**Picking from crystals of space group I4/m by density of states near the Fermi level**

Among 8 crystals of space group I4/m I want to find one with a density of states near the Fermi level of 0.67 states/eV per atom, within 0.01 states/eV per atom. The density of states near the Fermi level is computed with AM05 in SIESTA for one candidate after another.

The following table gives the mean atomic mass of the candidates, which is known beforehand.

```
candidate	mean atomic mass (u)
Sr2HfTaO6	63.07
Mo5As4	86.60
Nb5As4	84.91
Sr2TiNbO6	41.20
Sr2ZrNbO6	45.54
Re5As4	136.75
Sr2HfRuO6	55.08
Ta5As4	133.83
```

For crystals of space group I4/m, I know from earlier results that the density of states near the Fermi level mostly rises with the mean atomic mass. Where I need a higher density of states near the Fermi level, I pick a candidate whose mean atomic mass is higher.

1. My first choice is Ta5As4, with a result of 0.34 states/eV per atom.
2. Too low, then. I move to Re5As4, whose mean atomic mass is higher at 136.75 u, and get 0.67 states/eV per atom.

That meets the target 0.67 states/eV per atom within the tolerance, so the search ends with this crystal.